At what biaxial strain in the (111) plane does Ge (Ia-3) attain a volume per atom of 21.5 Å³, to within 0.1 Å³? Calculations with PET-OMat-S in UPET are used to answer this. Within this study, a crystal can be evaluated at -3, -2, -1 and 0 % only.

The search begins at 0 %, where the result is 21.8 Å³. The result up to this point is too high. Given that stretching a crystal usually gives it more volume, the setting -2 % is examined next. It gives 21.2 Å³. According to a linear estimate based on the last two runs, the target should be met at about -1.0 %. At -1 %, the nearest setting that can be used, the result is 21.5 Å³. With this result inside the tolerance, the search is complete after three runs.